Sought: the share of Cd replaced by Zn at which the density of MgCd2Se3 (P3m1) reaches 4.66 g/cm³, within 0.01 g/cm³. This is answered by calculations with PBEsol in VASP 6.6.1. No settings other than 0, 33.3, 66.7, 83.3 and 100 % are available for runs.

At 0 %, the first result is 4.89 g/cm³. The result from the first run, made at one end of the settings, is too high. The search is thus confined to one side, and 33.3 % follows. The value obtained is 4.82 g/cm³.

Not far enough yet. Continuing in the same direction, the run at 66.7 % gives 4.72 g/cm³. A linear estimate from the last two runs puts the target near 87 %. The closest setting available is 83.3 %, which gives 4.66 g/cm³. With 4.66 g/cm³ at 83.3 %, the target of 4.66 g/cm³ is reached. Total: four runs.